At what share of Bi replaced by Sb does the lattice parameter b of BiS2 (C2/m) reach 3.9504 Å, within 0.0050 Å? We answer this with rev-vdW-DF2 calculations in VASP. Calculations can only be run at the following settings: 0, 25, 50, 75 and 100 %.

Starting at 100 %, we obtain 3.9254 Å.
The opening run used the end setting and fell short. Only one side of the range is left to try, so the next run uses 50 %, giving 3.9784 Å.
A straight line through the last two runs reaches the target at about 76 %. The nearest available setting is 75 %, which gives 3.9530 Å.
That meets the tolerance, and the search finishes after three runs.

The full sequence of runs is set out below in the order in which they were made.

```
share replaced (%)   b (Å)
100                 3.9254
50                  3.9784
75                  3.9530
```